Locating the share of Se replaced by S at which NbMoSe4 (single layer) reaches a target lattice parameter a

For NbMoSe4 (single layer), we search for the share of Se replaced by S that brings the lattice parameter a to 3.35 Å within 0.01 Å. Each run is an r2SCAN calculation in VASP. The choice is limited to 0, 25, 50, 75 and 100 %. Runs at other settings are not possible.

We start at 100 % and obtain 3.28 Å. Because the first run already sat at the end of the range and came out too low, every remaining setting lies on one side of it. We therefore continued with 50 % and obtained 3.35 Å. With this result inside the tolerance, the search is complete. It took two runs in total.